This study searches for the biaxial strain in the (001) plane that brings the density of ZnO (zinc blende) to 5.429 g/cm³, to within 0.005 g/cm³, using PBE calculations in GPAW. Only the settings -1.2, 0, +1.2 and +2.4 % were available for the runs.

We start at 0 %, where the calculation yields 5.480 g/cm³. At this point the result is too high. It is known that stretching a crystal usually lowers its density. This points the search toward +2.4 %, where the value is 5.426 g/cm³. That value is close enough to the target of 5.429 g/cm³, and no further runs are needed.